We seek the biaxial strain in the (100) plane at which Zn2GaCuTe4 (I-42m) has an in-plane stress of -0.93 GPa, to within 0.09 GPa, and we use MACE-MPA-0 in MACE to find it. The calculations cover only the settings -1.6, -0.8, +0.8 and +1.6 %.

We begin at -0.8 % and obtain -0.46 GPa. So far the value is too high. Given that more stretching needs more tensile stress, the search turns to -1.6 %, where the calculation yields -0.93 GPa. Here the result reaches the target of -0.93 GPa within the tolerance, and the search ends.